The strain along [001] under uniaxial stress needed for a chosen mean nearest-neighbour distance in K2TaNbO6 (P4/mmm)

Target: a mean nearest-neighbour distance of 2.156 Å for K2TaNbO6 (P4/mmm), with a tolerance of 0.001 Å. We vary the strain along [001] under uniaxial stress and calculate each case with PBE in the unnamed code. Any run has to use one of -2.4, -1.2, 0, +1.2 and +2.4 %. Settings in between are not available.

We start at +1.2 % and get 2.181 Å.
The value so far is too high. Since stretching a crystal usually moves its atoms apart, the next setting to try is 0 %, and it gives 2.178 Å.
Good direction, not there yet. Going further to −1.2 % gives 2.167 Å.
Fit a straight line to the last two results and the target lands at roughly −2.4 %. At −2.4 %, the nearest setting, we get 2.156 Å.
The result matches 2.156 Å within the tolerance, which ends the search after four runs.

The table below lists every run described above, in the order they were made.

```
strain (%),mean nearest-neighbour distance (Å)
1.2,2.181
0,2.178
-1.2,2.167
-2.4,2.156
```